Exercise: at which biaxial strain in the (001) plane does the density of ZrHfCl8 (P2) reach 3.43 g/cm³, within 0.01 g/cm³? We answer this with calculations using PBE+D3(BJ) in VASP. The allowed settings are -1.5, 0, +1.5 and +3 %. We cannot run a calculation at any other setting.

We start at 0 %. The result is 3.35 g/cm³. The value so far is too low. We know that stretching a crystal usually lowers its density. So the next setting is -1.5 %, on the side this points to. It gives 3.43 g/cm³. That is within the tolerance, and no further run is needed.